Selecting from crystals of space group F-43m by minimum direct gap

Here the question is which of 11 crystals of space group F-43m reaches a minimum direct gap of 2.07 eV, within 0.20 eV. The candidates are calculated with r2SCAN in GPAW, one at a time.

We begin with what is already known. Earlier calculations provide the volume per atom for every candidate, and these values are collected here.

```
candidate   volume per atom (Å³)
HfSiO4                     23.19
Li2CuSb                    15.73
BaSrHfTiO6                 13.34
TiSiO4                     20.65
BaSrZrHfO6                 14.43
ZrSiO4                     23.31
TlClO4                     18.14
Zn4SiSnO8                  10.63
NaLuCo4O8                  10.36
TiMnAlPt                   13.70
CsNaYTlCl6                 30.04
```

Earlier results for crystals of space group F-43m show that those with a larger volume per atom mostly have a larger minimum direct gap, and this guides the choice of candidates.

For the first candidate, TiSiO4, the minimum direct gap is 4.79 eV.

This is too high, so a crystal with a smaller volume per atom comes next: Zn4SiSnO8, with 10.63 Å³. It gives 2.14 eV.

This matches the target within the tolerance, so this crystal is the one we were looking for.